Among 8 crystals of space group Imm2 that contain sulfur, I searched for one whose maximum zone-centre phonon frequency without LO shift is 326 cm⁻¹ to within 4 cm⁻¹. Each candidate was calculated separately with PET-OMat-S in UPET. Below, each candidate is shown with its mean atomic mass, known in advance.

| candidate | mean atomic mass (u) |
|---|---|
| Mg3TeSeS | 52 |
| Hg3Pb2SeS4 | 122 |
| Cd3Pb2SeS4 | 96 |
| Be4CdSe4S | 50 |
| Mg3Pb2SeS4 | 69 |
| Zn3Pb2SeS4 | 82 |
| Pb3TeSeS | 143 |
| MgHg2S3 | 87 |

Among crystals of space group Imm2 that contain sulfur, earlier results indicate that a higher mean atomic mass usually comes with a lower maximum zone-centre phonon frequency without LO shift. This tells me which candidate to try.

Starting candidate: Zn3Pb2SeS4, result 289 cm⁻¹.

The result is below the target. Next came Mg3TeSeS, with a lower mean atomic mass of 52 u, which gave 322 cm⁻¹.

The calculation for Mg3TeSeS gave 322 cm⁻¹, which meets the target of 326 cm⁻¹. The search took two runs.